The question is which of 14 crystals that contain gallium has a maximum zone-centre phonon frequency without LO shift equal to 464 cm⁻¹ to within 20 cm⁻¹. Candidates are calculated one after another with r2SCAN, using VASP 6.6.1. Table: mean nearest-neighbour distance of each candidate, taken from earlier calculations.

\begin{tabular}{lr}
\hline
candidate & mean nearest-neighbour distance (Å) \\
\hline
ScGaCdC2 (P-4m2) & 2.33 \\
GaBAs2 (R3m) & 2.18 \\
ScAl2GaN4 (P3m1) & 1.93 \\
GaAl3N4 (P-43m) & 1.90 \\
GaInAg2O4 (P-3m1) & 2.08 \\
Ga2Cu2TeS3 (C2) & 2.34 \\
GaAg (CsCl type) & 2.83 \\
GaAlAs2 (P3m1) & 2.45 \\
GaTlSb2 (P-4m2) & 2.74 \\
GaIn3N4 (Pm) & 2.05 \\
AlGa2As3 (I-4m2) & 2.46 \\
CaGaSiH (P3m1) & 2.07 \\
YGaN2 (R-3m) & 2.26 \\
MnGa (P4/mmm) & 2.67 \\
\hline
\end{tabular}

Among crystals that contain gallium, a larger mean nearest-neighbour distance has mostly gone with a lower maximum zone-centre phonon frequency without LO shift in earlier results. The next candidate is chosen on this basis.

For GaAlAs2, the first crystal calculated, the maximum zone-centre phonon frequency without LO shift comes out as 360 cm⁻¹. Since the value falls short of the target, the search moves to a smaller mean nearest-neighbour distance. Ga2Cu2TeS3, at 2.34 Å, gives 337 cm⁻¹. The result for Ga2Cu2TeS3 moved away from the target, contrary to the rule of thumb. Mean nearest-neighbour distance therefore does not determine the outcome alone. The search continues. Since the value falls short of the target, the search moves to a smaller mean nearest-neighbour distance. GaBAs2, at 2.18 Å, gives 648 cm⁻¹. The two most recent results, on a straight line, reach the target at a mean nearest-neighbour distance of approximately 2.27 Å. Calculated next: YGaN2 (2.26 Å), with 605 cm⁻¹. The value is too high. ScGaCdC2, with its larger mean nearest-neighbour distance of 2.33 Å, is calculated next and yields 474 cm⁻¹. The search is complete: the crystal sought has been identified after five runs.